At which pressure does the density of CoPd3Si3Ge (Pm) reach 7.710 g/cm³, within 0.020 g/cm³? PBE calculations in GPAW answer this. Only the settings 0, 2, 4 and 8 GPa can be computed.

At 0 GPa, the first run yields 7.615 g/cm³. The value so far is too low. Since pressure raises the density, the next run uses 2 GPa, which gives 7.712 g/cm³. This matches the target within the tolerance. The search ends here, after two runs. Interpolating between the runs places exactly 7.710 g/cm³ at about 1.96 GPa.